Finding the strain along [11-20] under uniaxial stress that gives FeBr2 (CdI2 type) a chosen Fermi velocity

At what strain along [11-20] under uniaxial stress does the Fermi velocity of FeBr2 (CdI2 type) reach 1.18 ×10⁵ m/s, within 0.01 ×10⁵ m/s? We answer this with calculations using rev-vdW-DF2 in VASP. Only the following settings are available for runs: -2, -1, 0, +1 and +2 %.

Starting at 0 %, we find 1.24 ×10⁵ m/s. We are above the target and do not yet know in which direction the value falls, so a second run is made at +2 %. It yields 1.18 ×10⁵ m/s. The value falls within the tolerance, so no further runs are needed. In all, the search took two runs.